# Selecting one of the crystals of three elements by its formation energy

To find which of 12 crystals of three elements has a formation energy of −2.1843 eV/atom within 0.0900 eV/atom, candidates are calculated one at a time with LDA in Quantum ESPRESSO. For each candidate, the volume per atom is already known from earlier calculations:

```
candidate  structure  volume per atom (Å³)
VCoS4           Cmmm                15.288
NbCrGe          P3m1                14.987
TaAlO4         P-4m2                 9.515
Cd2SeS        P4/mmm                20.420
Ti2CN           R-3m                 9.381
ReSeS          P-6m2                17.391
Al3As2P        I-4m2                21.567
AlCo2Mo       P4/mmm                11.524
Co3Ni3Pt2      P-4m2                11.333
ScAlAu2      Heusler                16.722
TiIrO3           R3c                10.229
RuSiO4        I4_1md                 8.879
```

Among crystals of three elements, a larger volume per atom has mostly gone with a higher formation energy in earlier results, and the search uses this as a guide.

First, AlCo2Mo is calculated. Its formation energy is −0.3496 eV/atom.

Since the value is too high, the search turns to a smaller volume per atom, choosing RuSiO4 (8.879 Å³). It gives −2.2034 eV/atom.

Since the value is within the tolerance, this crystal is the answer, and no further crystals need to be checked.